This section searches 12 crystals of space group Pm that contain phosphorus for a formation energy of -0.24 eV/atom, with a tolerance of 0.02 eV/atom. The calculations use MACE-MPA-0 in MACE and proceed candidate by candidate. Earlier calculations give the mean nearest-neighbour distance of every candidate. These values are collected in the following table.

```
candidate	mean nearest-neighbour distance (Å)
Ga6Sb2AsP3	2.4436
Ga10SbAsP8	2.3966
Al4SbPN2	2.0769
AlGa2InSb3P	2.5562
Al2GaInPN3	1.9656
AlGa2As2P	2.4223
Al4Sb2AsP	2.4773
Al2Ga4Sb2PN3	2.1025
Al2In4Sb2PN3	2.2662
Al3GaAs2P2	2.4081
Ga4Sb2AsP	2.4811
Al2B2PN3	1.6921
```

Earlier results for crystals of space group Pm that contain phosphorus show that those with a larger mean nearest-neighbour distance mostly have a higher formation energy. This trend guides the choice of the next candidate.

Starting with Al2GaInPN3, we obtain -0.51 eV/atom. The next candidate, Ga10SbAsP8, has a larger mean nearest-neighbour distance of 2.3966 Å, since the last result was too low. It gives -0.37 eV/atom. Too low a result points to a crystal with a larger mean nearest-neighbour distance. The choice is AlGa2InSb3P, with 2.5562 Å. It yields -0.17 eV/atom. A linear estimate gives a mean nearest-neighbour distance of about 2.5003 Å for the target. Of the candidates left, Ga4Sb2AsP lies closest, at 2.4811 Å. It gives -0.25 eV/atom. The result falls within the tolerance around the target. This crystal is therefore the one looked for, found after four runs.